The task is to find the pressure at which the lattice parameter a of CdSiN2 (R3m) reaches 3.0651 Å, within 0.0070 Å. Calculations with MACE-MPA-0 in MACE answer this. Calculations are available only at 0, 4, 8 and 16 GPa.

The search starts at 0 GPa. The result is 3.1467 Å. A result that is too high calls for a change of setting. The change is chosen because pressure usually shortens the lattice parameters. 8 GPa is taken next. It yields 3.0677 Å. The tolerance is met. The search took two runs in total.